Here the biaxial strain in the (0001) plane is varied until the band gap of NaS (P6_3/mmc) lies within 0.006 eV of 3.166 eV. Every run uses PBE0@PBE and the program GPAW 26.7.0. Before these calculations were made, each structure was relaxed using PBEsol. The settings at which a run can be made are 0, +1, +2 and +3 %, and none besides.

The opening run is made at +1 %, and it returns 3.128 eV. Since the result is too low and its trend is not yet known, a second calculation is carried out at +3 %, giving 3.200 eV. A straight line through the last two runs reaches the target at about +2.1 %. The nearest available setting is +2 %, which gives 3.167 eV. That result is close enough to the target of 3.166 eV, and the search ends after three runs.